**Picking a crystal from crystals of space group P2/m that contain nitrogen by its effective hole mass**

Goal: find which of 14 crystals of space group P2/m that contain nitrogen comes to an effective hole mass of 0.393 mₑ, within 0.009 mₑ. I ran r2SCAN in VASP, one candidate after another.

For each candidate, the minimum direct gap from earlier calculations is as follows.

```json
[
  {"candidate": "YSc4BN6", "minimum direct gap (eV)": 0.641},
  {"candidate": "YSc4InN6", "minimum direct gap (eV)": 0.923},
  {"candidate": "Al5InN6", "minimum direct gap (eV)": 4.388},
  {"candidate": "ScAlIn2N4", "minimum direct gap (eV)": 1.920},
  {"candidate": "YSc2InN4", "minimum direct gap (eV)": 1.210},
  {"candidate": "YAl2InN4", "minimum direct gap (eV)": 2.018},
  {"candidate": "Y6ScAlN8", "minimum direct gap (eV)": 0.629},
  {"candidate": "Y6ScInN8", "minimum direct gap (eV)": 0.906},
  {"candidate": "Y6ScGaN8", "minimum direct gap (eV)": 0.759},
  {"candidate": "LuScIn2N4", "minimum direct gap (eV)": 2.441},
  {"candidate": "Y6ScBN8", "minimum direct gap (eV)": 0.735},
  {"candidate": "YSc4AlN6", "minimum direct gap (eV)": 0.561},
  {"candidate": "Y5InN6", "minimum direct gap (eV)": 1.079},
  {"candidate": "YSc4GaN6", "minimum direct gap (eV)": 0.715}
]
```

In earlier results for crystals of space group P2/m that contain nitrogen, the effective hole mass is mostly larger when the minimum direct gap is larger. This trend guides the choice.

I began with Y5InN6 and got 0.450 mₑ. Too high. I moved to Y6ScAlN8, whose minimum direct gap is smaller at 0.629 eV, and got 0.399 mₑ. This crystal is the match, and the search is finished after two runs.